At which biaxial strain in the (10-10) plane does the in-plane stress of ZrTi2N3 (P-3m1) reach −7.7 GPa, to within 1.0 GPa? Calculations with PET-OMat-S in UPET 0.3.1 answer the question. The available runs cover -3, -1.5, +1.5 and +3 % and nothing in between.

A first run at −3 % returns −15.9 GPa.

The value so far is too low. Since more stretching needs more tensile stress, the next setting to try is +1.5 %, which gives 6.7 GPa.

Drawing a straight line through the last two points puts the target near −1.4 %. The closest setting we can use is −1.5 %, and it yields −7.4 GPa.

The value meets the target of −7.7 GPa within the tolerance. The search is complete after three runs.

The following table collects each run described so far, from first to last.

```
strain (%)  in-plane stress (GPa)
−3                          −15.9
1.5                           6.7
−1.5                         −7.4
```